Searching among films with (110) faces for a given surface energy

Which of 12 films with (110) faces has a surface energy of 0.36 J/m², within 0.09 J/m²? To find out, the surface energy is calculated with LDA in VASP 6.6.1 for one candidate at a time.

Earlier calculations give the mean nearest-neighbour distance of each candidate, as listed in the following table.

| candidate | crystal structure | film | mean nearest-neighbour distance (Å) |
|---|---|---|---|
| MnZn2Ni(110) | P4/mmm | 5.6 Å | 2.43 |
| Sc2Si2O7(110) | C2/m | 15.1 Å | 1.70 |
| W3Si4Ge2(110) | C2/m | 7.6 Å | 2.52 |
| InIrBi(110) | half-Heusler | 4.6 Å | 2.65 |
| HfO2(110) | rutile | 6.8 Å | 1.97 |
| TiN(110) | rock salt | 5.9 Å | 1.98 |
| Sb4Te5Se(110) | C2/m | 10.7 Å | 2.88 |
| Na2S(110) | antifluorite | 6.8 Å | 2.70 |
| Na3Pb2(110) | C2/m | 5.1 Å | 3.15 |
| ZnSnP2(110) | I-42d | 7.9 Å | 2.36 |
| ZnSe(110) | zinc blende | 9.8 Å | 2.38 |
| CdTe(110) | zinc blende | 11.4 Å | 2.75 |

Previous results for films with (110) faces indicate that a larger mean nearest-neighbour distance mostly comes with a lower surface energy. Candidates are chosen with this in mind.

The search starts with Sb4Te5Se(110). Its surface energy is 0.48 J/m².

Since the value exceeds the target, the search moves to Na3Pb2(110), whose mean nearest-neighbour distance of 3.15 Å is larger. Its result is 0.37 J/m².

Here the target of 0.36 J/m² is met, and the crystal in question has been found after two runs.